The melting point of ScCu2 (I4/mmm) should come to 1371 K, within 10 K. The question is which pressure achieves this. Runs with PBEsol in VASP are used to find out. A machine-learned potential gave a first melting point, which was then corrected to PBEsol. Only 0, 2.5, 5 and 10 GPa can be used. Other settings are not available for runs.

The search starts at 0 GPa. The result is 1096 K. No setting lies past the one used first. That first value was too low. The search can therefore move in one direction only. It moves to 5 GPa, which gives 1247 K. The last two runs suggest, on a straight line, a setting of about 9.1 GPa. The nearest available one is 10 GPa. At 10 GPa, the value is 1373 K. This is within the tolerance. The search ends.